# The share of Se replaced by S that gives GeSe2 (Ibam) a chosen formation energy

The task is to find a share of Se replaced by S for GeSe2 (Ibam). At that share of Se replaced by S, the formation energy should be -0.223 eV/atom, within 0.010 eV/atom. Calculations with PBE+D3(BJ) in CP2K 2026.2 answer this. The settings at which a calculation may be performed are restricted to 0, 25, 50, 75 and 100 %.

Start at 50 %. The result is -0.268 eV/atom. The value is too low. With one run, the direction is open. A second run at 0 % yields -0.168 eV/atom.

The last two runs give a straight line. That line hits the target at roughly 27 %. So the next run is at 25 %. It yields -0.217 eV/atom. The target is -0.223 eV/atom, and this is within the tolerance. We stop here.